### The biaxial strain in the (0001) plane that gives ZrHfTi2N4 (R3m) a chosen mean nearest-neighbour distance

The task is to find a biaxial strain in the (0001) plane for ZrHfTi2N4 (R3m). At that biaxial strain in the (0001) plane, the mean nearest-neighbour distance should be 2.2224 Å, within 0.0020 Å. Calculations with PBE in SIESTA answer this. The settings at which a calculation may be performed are restricted to 0, +1, +2 and +3 %.

The search begins at +1 %. There the value is 2.2075 Å.
So far the result was too low. It is known that stretching a crystal usually moves its atoms apart. That pointed to +3 % as the next setting. The run gave 2.2270 Å.
One result is above the target, the other below. They come from +1 % and +3 %. The next run is at +2 %, and it yields 2.2170 Å.
The available settings cannot reach 2.2224 Å. The target lies between the results of the neighbours +2 % and +3 %. Each result is outside the tolerance. The nearer one belongs to +3 %: 2.2270 Å. On a straight line, the target would be reached at about +2.5 %.